# Searching crystals that contain gallium for a target maximum zone-centre phonon frequency without LO shift

Our goal is a maximum zone-centre phonon frequency without LO shift of 228.5 cm⁻¹, within 20.0 cm⁻¹, among 10 crystals that contain gallium. We run PBEsol in the unnamed code on one candidate at a time.

The following table gives the known mean atomic mass for each candidate.

```
candidate	structure	mean atomic mass (u)
Sc2GaN3	C2/c	33.61
Al2Ga3N5	Imm2	33.32
AlGa4Sb5	R3m	91.47
GaInAg2S4	I-4	66.07
Al2GaInSb4	P-4m2	90.69
Ga4SbAs2N	Pmm2	70.56
GaIn3SbAs3	Amm2	95.09
GaIn3N4	R3m	58.78
Al2Ga3InSb6	Cm	92.38
LaGa3Pt	I4mm	108.63
```

Within crystals that contain gallium, earlier results link the two properties. Crystals with a higher mean atomic mass mostly have a lower maximum zone-centre phonon frequency without LO shift, and we pick the next candidate with this in mind.

Our first candidate, Al2Ga3N5, gives a maximum zone-centre phonon frequency without LO shift of 744.4 cm⁻¹. To bring the result down, we choose LaGa3Pt, whose mean atomic mass of 108.63 u is higher. Its result is 224.4 cm⁻¹. This crystal meets the target of 228.5 cm⁻¹ within the tolerance, so we stop after two runs.